The aim is to find the strain along [001] under uniaxial stress at which the mean nearest-neighbour distance of Ga2SbAs (P-4m2) reaches 2.570 Å, within 0.001 Å. This is determined from MACE-MPA-0 calculations in MACE. Only the following settings can be computed: 0, +1.5, +3 and +4.5 %.

The first run, at 0 %, gives 2.559 Å.

The value so far is too low. Since stretching a crystal usually moves its atoms apart, the next setting is +1.5 %, which gives 2.562 Å.

The last two runs define a straight line that meets the target at about +5.5 %. Running at the nearest available setting, +4.5 %, gives 2.570 Å.

This is within the tolerance, and the search ends here.